The question here is what share of C replaced by B brings the distance to the site's neighbours of Ti2Ta2NbC5 (C2/m) to 2.243 Å, within 0.002 Å. Runs with PBE in Quantum ESPRESSO are used to find it. Within this data set, results can only be looked up at 0, 6.67, 10 and 20 %.

The first run, at 10 %, gives 2.239 Å. That is too low, but one result alone does not tell which way to move. So the next run is at 0 %, which gives 2.206 Å.

The direction was wrong, so the next setting is 20 %, on the opposite side. The result is 2.248 Å. The results for 10 % and 20 % bracket the target of 2.243 Å. These are neighbouring settings, and neither gives a result inside the tolerance. The best available is 10 %, which gives 2.239 Å. Drawing a straight line between the two results, the target would be reached at about 14.4 %.